We want to know the biaxial strain in the plane normal to [001] for which the pressure of BP (P6_422) comes to 4.7 GPa within 0.6 GPa. Calculations with PBE, carried out in the unnamed code, will tell us. Only -2.07, -1.06, -0.15 and +4.01 % are available as settings for the runs, and any answer must be chosen from among them.

At -1.06 %, where we start, the calculation gives 3.2 GPa. Our current result is too low, and we know that stretching a crystal lowers the pressure in it. This tells us which side of the range to search, and the next run, with -2.07 %, gives 6.4 GPa. No available setting meets the target of 4.7 GPa. It lies between the results for the neighbouring settings -2.07 % and -1.06 %, yet both miss it by more than the tolerance allows. Of these, -1.06 % comes closest with 3.2 GPa, while linear interpolation between them places the target at roughly -1.53 %.